At which strain along [110] under uniaxial stress does the density of Fe7Ni (Im-3m) come to 7.972 g/cm³, to within 0.009 g/cm³? Calculations with MACE-MPA-0 in MACE are used to find out. Calculations are available only at the following settings: -3, -1.5, 0, +1.5 and +3 %.

At 0 %, the calculated value is 7.895 g/cm³. The last value is too low. Because stretching a crystal usually lowers its density, the search moves to -1.5 %. The result there is 7.940 g/cm³. A straight line through the last two points meets the target at about -2.6 %, so the next run is at -3 %, the nearest available setting. It gives 7.978 g/cm³. This meets the target of 7.972 g/cm³ within the tolerance, and the search stops here.